Which pressure brings the density of TiCrAlC (P3m1) to 4.82 g/cm³, within 0.01 g/cm³? Calculations with PBEsol in GPAW 26.7.0 can answer this. Please keep in mind that only 0, 2, 4 and 6 GPa can be computed. Intermediate settings are not accessible.

At 0 GPa, the calculation gives 4.76 g/cm³. Because pressure raises the density, and the current value is too low, the appropriate next step is 2 GPa. The run there gives 4.82 g/cm³. This lies within the tolerance, so the search ends here.